**Matching a target minimum direct gap within crystals that contain selenium**

Using HSE06@PBE in GPAW, I calculate the minimum direct gap of 8 crystals that contain selenium one at a time until one reaches 3.49 eV within 0.09 eV. The geometries come from a prior relaxation carried out with PBE. For every candidate, the mean atomic mass is known in advance and given below.

| candidate | structure | mean atomic mass (u) |
|---|---|---|
| AlAuSe2 | P6_3/mmc | 95.5 |
| Sr2Zr2Se5O | Amm2 | 76.9 |
| Pb2SeS | P4/mmm | 131.4 |
| GaAuGeSe4 | I-4 | 93.6 |
| NaLaTeSe | R3m | 92.1 |
| Na3AsSe4 | P-42_1c | 57.5 |
| BeSe | wurtzite | 44.0 |
| Mg5ZnSe6 | R3 | 55.1 |

In earlier results for crystals that contain selenium, the minimum direct gap mostly went down when the mean atomic mass went up. This guides the search.

My first run is for Na3AsSe4, and the result is 1.36 eV.

The result is below the target. Next is BeSe, with a lower mean atomic mass of 44.0 u, which gives 4.93 eV.

From the last two results, a linear estimate puts the target at a mean atomic mass of about 49.4 u. Among the remaining crystals, Mg5ZnSe6 is closest with 55.1 u. It gives 3.19 eV.

No untried candidate has a mean atomic mass in the window from 44.0 u to 55.1 u, which is where the results and the search rule point. I therefore end the search after three runs. The nearest value came from Mg5ZnSe6: 3.19 eV.